**InAgSe2 (I-42d): band gap as controlled by thickness of a film with (110) faces**

The aim is to find the thickness of a film with (110) faces at which InAgSe2 (I-42d) has a band gap of 1.41 eV (tolerance 0.03 eV). Calculations were run with LAK in VASP. The crystal structures had been relaxed beforehand with PBE, not with the method used for these calculations. The available settings are limited to 4.4, 6.6, 8.8 and 10.9 Å.

The first run, at 6.6 Å, gives 1.77 eV.

As the result exceeds the target and one run cannot indicate the way to go, a further calculation is done at 10.9 Å, with a result of 1.40 eV. As this is close enough to the target of 1.41 eV, no further runs were needed.